Screening of crystals of space group Imm2 that contain selenium for a target formation energy

The aim of this search is to identify, among 15 crystals of space group Imm2 that contain selenium, one whose formation energy equals −0.6505 eV/atom to within 0.0300 eV/atom. Each candidate was calculated individually with VASP at the PBEsol level. The table below lists the candidates together with their mean atomic mass, which is known in advance.

```json
[
  {"candidate": "ZnCd3SeS3", "mean atomic mass (u)": 72.2},
  {"candidate": "Pb3TeSeS", "mean atomic mass (u)": 143.4},
  {"candidate": "Zn2HgSe3", "mean atomic mass (u)": 94.7},
  {"candidate": "MgHg4Se4S", "mean atomic mass (u)": 117.5},
  {"candidate": "Zn5Te2Se2S", "mean atomic mass (u)": 77.2},
  {"candidate": "Sc2GeTeSeS2", "mean atomic mass (u)": 61.9},
  {"candidate": "Mg2PbTe2Se", "mean atomic mass (u)": 98.3},
  {"candidate": "Sc2In2Te3Se3", "mean atomic mass (u)": 93.9},
  {"candidate": "Hg5TeSe4", "mean atomic mass (u)": 144.6},
  {"candidate": "Cd2HgTe2Se", "mean atomic mass (u)": 126.6},
  {"candidate": "Cd5TeSe4", "mean atomic mass (u)": 100.6},
  {"candidate": "Hg3SeS2", "mean atomic mass (u)": 124.1},
  {"candidate": "Zn5TeSe4", "mean atomic mass (u)": 77.0},
  {"candidate": "BiSbTe2Se", "mean atomic mass (u)": 133.0},
  {"candidate": "Au2SnSe3", "mean atomic mass (u)": 124.9}
]
```

Previous results for crystals of space group Imm2 that contain selenium show a general tendency for the formation energy to be higher when the mean atomic mass is higher, and candidates were chosen with this in mind. For Hg5TeSe4, taken first, the result is −0.1840 eV/atom. As the result exceeds the target, we turned to Mg2PbTe2Se, whose mean atomic mass is lower (98.3 u). The calculated value is −0.6459 eV/atom. This crystal is therefore the one sought, and the search ends here.